NiSb (NiAs type): the strain along [0001] under uniaxial stress that gives a density of 8.582 g/cm³ within 0.009 g/cm³ is sought. Each run uses SevenNet-l3i5 in SevenNet 0.13.0. Only -3, -1.5, 0, +1.5 and +3 % are open for calculation.

Run 1: 0 %, result 8.554 g/cm³. As stretching a crystal usually lowers its density, a value that is too low calls for a step toward −1.5 %. That run gives 8.601 g/cm³. Between −1.5 % and 0 % there is no further setting, and neither hits 8.582 g/cm³ within tolerance. Best result: −1.5 %, at 8.601 g/cm³. Interpolating linearly between the two gives about −0.9 % for the target.